Question: at which share of P replaced by As does the effective hole mass of Mg2GeSnP4 (I-4) reach 0.376 mₑ, within 0.002 mₑ? Calculations with mBJ in VASP 6.6.1 are used to find out. Relaxation of the structures was done separately, with r2SCAN, before the runs listed here. Runs can be done only at 0, 25, 50, 75 and 100 %.

At 0 % the result is 0.423 mₑ. Too high on the first run, which already used an extreme setting. The remaining choices all lie on one side. Trying 50 %: 0.371 mₑ. Results at 0 % and 50 % lie on either side of the target. Next, 25 %: 0.383 mₑ. No setting meets the tolerance. The target of 0.376 mₑ lies between the results of 25 % and 50 %, which are neighbours, but neither is close enough. Closest is 50 %, at 0.371 mₑ. A straight line between the two results reaches the target at about 40 %.

All runs described above are listed below in the order they were made.

```
share replaced (%),hole mass (mₑ)
0,0.423
50,0.371
25,0.383
```